A wanted minimum direct gap among crystals that contain gallium

Question: which of 12 crystals that contain gallium reaches a minimum direct gap of 2.0 eV, within 0.1 eV? I answer it one calculation at a time, with LDA in the unnamed plane-wave code.

Each candidate's formation energy, taken from earlier calculations, is shown below.

| candidate | formation energy (eV/atom) |
|---|---|
| Al2GaP3 (P3m1) | −0.54 |
| Lu3GaO6 (R3) | −3.39 |
| AlGa4In3P8 (R3m) | −0.33 |
| ZnGa2SiO6 (I4/m) | −1.87 |
| Ga3InCu4O8 (C2/m) | −1.50 |
| GaAlSb2 (Cm) | −0.13 |
| AlGa2N3 (P6_3mc) | −1.08 |
| ScAlGaInO6 (R3) | −2.80 |
| LiGaO2 (P6_3/mmc) | −2.08 |
| Lu3GaInN5 (R3m) | −1.30 |
| AlGa3SbP3 (Pmm2) | −0.31 |
| Ga2In3As2P3 (Imm2) | −0.25 |

Among crystals that contain gallium, a higher formation energy has mostly gone with a smaller minimum direct gap in earlier results. This guides my choice.

Starting with LiGaO2: 3.1 eV.

Too high. Moving to a higher formation energy, the next choice is AlGa2N3 (−1.08 eV/atom), which yields 2.7 eV.

The result is above the target, so the next pick has a higher formation energy. That is Al2GaP3, with −0.54 eV/atom, and it gives 2.0 eV.

That matches 2.0 eV, so the search ends here.